We seek the share of Se replaced by S at which CdSe (zinc blende) has a Debye temperature of 196 K (tolerance 2 K). The Debye temperature is calculated with r2SCAN, using VASP. The available settings are 0, 25, 50, 75 and 100 %. Runs cannot be performed anywhere else.

Starting at 100 %, the calculation gives 219 K. The first run, at the outermost setting, gave a value that is too high. With that, the search can only move in one direction. Next comes 75 %, with a result of 207 K. Linearly, the target would lie at about 52 %. The closest setting available is 50 %. It gives 197 K. That is close enough to the target, so we stop here.